Screening crystals that contain molybdenum for a given density

The aim is to find, among 11 crystals that contain molybdenum, one with a density of 10.267 g/cm³, within 0.300 g/cm³. Candidates are calculated one after the other with EAM in LAMMPS 22 Jul 2025. The candidates and their known mean atomic masses:

```
candidate	structure	mean atomic mass (u)
TiMo7	P2/m	89.9
AgMo	R-3m	101.9
FeMo	P4/nmm	75.9
Ta3Mo5	Im-3m	127.8
TaPtMo2	P4_2/mmc	142.0
W4Mo	I4/m	166.3
W4Mo	I4/mmm	166.3
TaCo6Mo	P4/mmm	78.8
W5Mo3	P2	150.9
TiTaMo2	P2/m	105.2
TiTaMo4	Amm2	102.1
```

Earlier results for crystals that contain molybdenum show that those with a higher mean atomic mass mostly have a higher density. This guides the choice of candidates. Run 1: W4Mo (I4/m), with a density of 17.391 g/cm³. Above target, so the next candidate is TiMo7, with a lower mean atomic mass of 89.9 u. It gives 9.437 g/cm³. A straight line through the last two results puts the target at a mean atomic mass of about 97.9 u. Of the remaining candidates, AgMo comes nearest (101.9 u) and gives 9.723 g/cm³. By a linear estimate, the target corresponds to a mean atomic mass of about 124.7 u. Among the remaining crystals, Ta3Mo5 at 127.8 u is closest. It gives 12.949 g/cm³. The last two results define a straight line that reaches the target at a mean atomic mass of about 106.3 u. The next candidate, TiTaMo2 (105.2 u), gives 10.543 g/cm³. With 10.543 g/cm³, TiTaMo2 meets the target. The search ends after five runs.